Which of 12 crystals of space group I4/mmm has a density of 7.23 g/cm³, within 0.20 g/cm³? The density is calculated with rev-vdW-DF2 in CP2K, one candidate at a time. Already available for each candidate is its mean atomic mass, as follows.

\begin{tabular}{lr}
\hline
candidate & mean atomic mass (u) \\
\hline
MoAs2 & 81.93 \\
Al2Cd & 55.46 \\
Ti2Ag & 67.87 \\
SrPd2As2 & 90.06 \\
SrPd2Sb2 & 108.80 \\
HgCl & 118.02 \\
Cs2CdSnBr2Cl4 & 79.85 \\
SrPd2P2 & 72.48 \\
Ca4P2O & 34.04 \\
Nb2W & 123.22 \\
Sr2ZnP2 & 60.51 \\
InCl & 75.13 \\
\hline
\end{tabular}

Among crystals of space group I4/mmm, a higher mean atomic mass mostly goes with a higher density, according to earlier results. The choice of candidate follows this.

Sr2ZnP2 comes first. Its density is 3.40 g/cm³. The value falls short, so the next candidate has a higher mean atomic mass: SrPd2As2 (90.06 u), giving 7.31 g/cm³. It is therefore the crystal that was sought, and no further candidates need checking.